Which biaxial strain in the (001) plane gives AlP (zinc blende) an in-plane stress of -1.070 GPa, within 0.200 GPa? Runs with GFN1-xTB in tblite are used to find it. Runs are available only at -2, -1, +1 and +2 %.

At +2 %, the first run gives 1.851 GPa. The last result was too high. The next setting was chosen on the side indicated by a known effect. That effect is that more stretching needs more tensile stress. With +1 %, the value is 0.964 GPa. A linear estimate from the last two runs puts the target near -1.3 %. The closest setting is -1 %, which gives -1.050 GPa. The target of -1.070 GPa is reached within the tolerance. The search ends here after three runs.

The runs are summarized in the table below. They appear in the order in which they were carried out.

```
strain (%)  in-plane stress (GPa)
2                           1.851
1                           0.964
-1                         -1.050
```